Search among 11 crystals that contain selenium for a band gap of 2.48 eV, within 0.07 eV. Each candidate is calculated separately with LDA, using CP2K 2026.2. The geometries come from an earlier relaxation with r2SCAN+D3(BJ).

The table below gives the known mean atomic mass of each candidate.

```
candidate  structure  mean atomic mass (u)
Ga4Se3S         P3m1                 68.48
In2TeSe         C2/m                109.05
Sn3Se4S2        P3m1                 81.79
Ga4Se3S           Cm                 68.48
BiSbTe2Se         Cm                132.98
Mo5Te2Se8         Cm                 91.11
SeC2S2N2        Pnma                 27.88
Sb4Te3Se3         Cm                110.68
MoSeS             Cm                 68.99
H8SeC9        P2_1/c                 10.84
BiSbTe2Se         Pm                132.98
```

Within crystals that contain selenium, earlier results show that candidates with a higher mean atomic mass mostly have a smaller band gap. The next candidate is chosen accordingly.

We start with MoSeS. The result is 0.78 eV. The value is below the target. The next candidate, H8SeC9, has a lower mean atomic mass of 10.84 u and yields 2.47 eV. This crystal meets the target 2.48 eV within the tolerance, so it is the one sought. The search ends after two runs.